### Search over pressure for a target density of GaAgTe2 (I-42d)

At which pressure does the density of GaAgTe2 (I-42d) reach 6.067 g/cm³, within 0.010 g/cm³? Calculations with HSE06 in VASP 6.6.1 are used to find it. Calculations are limited to 0, 0.5, 1 and 2 GPa.

The first run, at 1 GPa, gives 5.951 g/cm³. Value too low. The correction follows from the fact that pressure raises the density, so 2 GPa is run next and gives 6.068 g/cm³. This matches the target within tolerance. Two runs in total.